We looked for the biaxial strain in the (001) plane that brings the in-plane stress of KLaSn2O6 (I-42m) to -5.1 GPa, with a tolerance of 0.7 GPa, using r2SCAN in VASP 6.6.1. Our choice was restricted to the settings we could actually run, which were -2, -1, +1 and +2 %.

The first run, at -1 %, gives -3.0 GPa.

Since more stretching needs more tensile stress and our value was too high, it made sense to try -2 % next. That run gave -6.3 GPa. The target of -5.1 GPa lies between the results for -2 % and -1 %, which are neighbouring settings, but neither result is within the tolerance. The closest one is -2 % with -6.3 GPa. A straight line between the two results would reach the target at about -1.6 %.